Among 12 crystals that contain cadmium, one is wanted with a band gap on the k-point mesh of 1.59 eV, give or take 0.10 eV. The band gap on the k-point mesh comes from PBE+U calculations in VASP, run for one candidate at a time. Gaps under 0.1 eV are given as zero.

For each candidate, the formation energy is known from earlier calculations:

```
candidate    structure  formation energy (eV/atom)
Cd2FeNi3O8        R-3m                      -1.222
Ta2CdCoO7         Ima2                      -2.587
MnCd2WO6         Fm-3m                      -1.637
LiVCdF6          P-31c                      -2.997
VCd2PO7           P2_1                      -2.228
V3CdPbO9            Cc                      -2.146
EuCdPd            Pnma                      -0.586
CdFe5O8          I-4m2                      -1.639
Mn4CdCo3O12       Im-3                      -1.594
Na2VCdF7          Imma                      -2.936
Cr2Cd4O7      P6_3/mmc                      -1.578
LiCdFeF6         P-31c                      -2.747
```

Earlier results for crystals that contain cadmium show that those with a higher formation energy mostly have a smaller band gap on the k-point mesh, which helps guide the choice.

1. A first calculation for Cd2FeNi3O8 yields a band gap on the k-point mesh of 0.00 eV.
2. That is below the target. Next comes V3CdPbO9, with a lower formation energy of -2.146 eV/atom, and it gives 1.59 eV.

The result falls within the tolerance, so this crystal is the answer and no more candidates need checking.